# On the dependence of the mean nearest-neighbour distance of Ba2ZrTiO6 (Fm-3m) on pressure

This section determines the pressure at which Ba2ZrTiO6 (Fm-3m) attains a mean nearest-neighbour distance of 2.1169 Å, within 0.0030 Å, using rigid-ion Morse calculations carried out in LAMMPS 22 Jul 2025. Calculations are available at 0, 5, 10, 15 and 20 GPa and at no other settings.

We begin at 0 GPa, where the calculation yields 2.1796 Å. So far the result is too high. It is known that pressure usually brings the atoms closer together, and this points the search toward 5 GPa. The value there is 2.1581 Å. Drawing a straight line through the two latest points, one expects the target at roughly 14.6 GPa. At 15 GPa, the nearest setting available, the calculation gives 2.1224 Å. Moving the same way as before, but further, the next run at 20 GPa gives 2.1072 Å. Although the results for the neighbouring settings 15 GPa and 20 GPa enclose the target of 2.1169 Å, both remain outside the tolerance. The best of them is 15 GPa, which gives 2.1224 Å. By linear interpolation the target would be reached at about 16.8 GPa.